Search over pressure for a chosen density of MgSnPbBr6 (P312)

The question here is which pressure brings the density of MgSnPbBr6 (P312) to 5.401 g/cm³, within 0.050 g/cm³. I ran PBEsol in the unnamed plane-wave code to find it. The available runs cover 0, 2, 4, 6 and 8 GPa and nothing in between.

At 0 GPa the result is 4.917 g/cm³. With the value too low, I used what is known from physics: pressure raises the density. That pointed me to 2 GPa, and the run gave 5.190 g/cm³.

From a straight line through the last two runs I expect the target near 3.5 GPa, so I go to 4 GPa, the closest available. The result is 5.423 g/cm³. This result meets the target within the tolerance, and three runs were enough.

All runs described above are listed below in the order I made them.

```
pressure (GPa)	density (g/cm³)
0	4.917
2	5.190
4	5.423
```